Using GPAW 26.7.0 and PBE+D3(BJ), the minimum direct gap of 12 crystals that contain aluminium is calculated one candidate at a time until a value of 0.6 eV within 0.1 eV is found. The mean nearest-neighbour distance of each candidate is known from earlier calculations and is listed below.

```
candidate           mean nearest-neighbour distance (Å)
Al2Ga2AsP3 (Pm)                                  2.3810
LiAlCl4 (P-4m2)                                  2.3273
AlBiO3 (P4mm)                                    1.9391
AlAsSe2S2 (P-4)                                  2.2902
AlGa2N3 (P3m1)                                   1.9337
Al2GaP3 (P3m1)                                   2.3634
Al2SeS (P-6m2)                                   2.3842
AlCuCl2F2 (P4mm)                                 1.9789
Al2SbP (P3m1)                                    2.4444
AlGaIn2Se3S (P3m1)                               2.5344
AlN (wurtzite)                                   1.8930
GaAlSb2 (P3m1)                                   2.6546
```

For crystals that contain aluminium, earlier results indicate that the minimum direct gap is mostly smaller where the mean nearest-neighbour distance is larger. Candidates are chosen accordingly.

The minimum direct gap of Al2Ga2AsP3, taken first, comes out as 1.4 eV. With the result too high, AlGaIn2Se3S is calculated next, as its mean nearest-neighbour distance of 2.5344 Å is larger. The value obtained is 0.6 eV. This crystal is therefore the one sought, and the search ends after two runs.